The aim is to find the biaxial strain in the (11-20) plane at which the mean nearest-neighbour distance of La2SO2 (P-3m1) reaches 2.5553 Å, within 0.0004 Å. This is determined with PET-OMat-S calculations in UPET. Runs are available at -1.2, 0, +1.2 and +2.4 % and at no intermediate or further settings.

Starting at 0 %, the calculated value is 2.5482 Å. So far the result is too low. From physics, stretching a crystal usually moves its atoms apart. Accordingly, +1.2 % was run next, and it gave 2.5552 Å. Since this is close enough to 2.5553 Å, the search is complete.